Which of 8 crystals of space group P-4m2 has a shear modulus of 21.56 GPa, within 1.00 GPa? We calculate the shear modulus of one candidate at a time with SevenNet-0 in SevenNet 0.13.0.

The following table collects the volume per atom of each candidate, as known from earlier calculations.

| candidate | volume per atom (Å³) |
|---|---|
| Ga2AsP | 22.1 |
| Al2AsP | 22.1 |
| Nb5Pt2Mo | 17.3 |
| B2AsP | 12.8 |
| ZnCdO2 | 14.6 |
| La2MnCoSi2 | 20.5 |
| In2AsP | 27.7 |
| FeCo3Ni3Pd | 11.4 |

Earlier results for crystals of space group P-4m2 show that those with a larger volume per atom mostly have a lower shear modulus. This trend guides the choice of candidates. B2AsP goes first, with a shear modulus of 59.55 GPa. Since the value lies above the target, we choose In2AsP for its larger volume per atom, 27.7 Å³. Its result is 22.10 GPa. This is the crystal the search is after, found after two runs.